Screening crystals that contain tantalum for a particular density of states near the Fermi level

One at a time, 9 crystals that contain tantalum are examined with r2SCAN in VASP to find a crystal whose density of states near the Fermi level comes to 0.71 states/eV per atom, within 0.02 states/eV per atom.

The following table gives the mean nearest-neighbour distance for every candidate, taken from earlier calculations.

```
candidate   structure  mean nearest-neighbour distance (Å)
TaCo3      Cu3Au type                                2.547
TaNbSiC          Pmm2                                2.366
TiTaSn2O6       Fm-3m                                2.157
ZrTaNb2N4       P-6m2                                2.209
Ta3NbRu4         Pmmm                                2.712
Ta2NbC3          Immm                                2.229
TaVC            P-3m1                                2.113
Ta2Nb4C3         C2/m                                2.192
Ta6CN2           C2/m                                2.179
```

The choice of candidates is guided by a trend seen in earlier results for crystals that contain tantalum, in which a larger mean nearest-neighbour distance is mostly accompanied by a higher density of states near the Fermi level.

Beginning with Ta2NbC3, the density of states near the Fermi level is found to be 0.30 states/eV per atom.

With the value below the target, Ta3NbRu4 is chosen for its larger mean nearest-neighbour distance of 2.712 Å. Its result is 0.80 states/eV per atom.

The result exceeds the target, and the search turns to a smaller mean nearest-neighbour distance. The choice is TaCo3, at 2.547 Å, which yields 0.71 states/eV per atom.

This crystal fulfils the requirement, and no further candidates need to be examined.